Calculations with PBE in VASP 6.6.1 are used to determine the pressure at which the density of In2Ge2O7 (C2/m) comes to 5.810 g/cm³, within a tolerance of 0.020 g/cm³. The settings available for the runs are limited to 0, 2.5, 5, 7.5 and 10 GPa.

Starting at 0 GPa, we obtain 5.448 g/cm³. The result up to this point is too low. It is known that pressure raises the density, so the setting has to be shifted accordingly, and with 5 GPa the calculation gives 5.653 g/cm³. A linear estimate from the last two runs places the target at roughly 8.8 GPa, so the next run is at the nearest available setting, 10 GPa. It gives 5.853 g/cm³. The results at 5 GPa and 10 GPa fall on either side of the target. A run at 7.5 GPa, in between, yields 5.753 g/cm³. No available setting reaches the target. The two neighbouring settings 7.5 GPa and 10 GPa bracket 5.810 g/cm³, yet both results miss it by more than the tolerance. Of these, 10 GPa comes closest with 5.853 g/cm³, and a linear interpolation places the target at about 8.9 GPa.